We determine the share of Te replaced by Se for which the lattice parameter a of MgTe (zinc blende) comes to 6.3836 Å, within 0.0300 Å, by a sequence of calculations with r2SCAN in VASP. At settings other than 0, 25, 50, 75 and 100 %, no runs could be done.

The calculation at 0 % serves as a starting point and gives 6.4604 Å.

Since the search began at an end of the range and the result there is too high, only one side of the range is left to examine. The calculation at 25 % gives 6.3281 Å. The settings 0 % and 25 % are adjacent, and the target of 6.3836 Å lies between their results, but neither result falls within the tolerance. The closer of the two is 25 %, with 6.3281 Å. Linear interpolation between them reaches the target at about 15 %.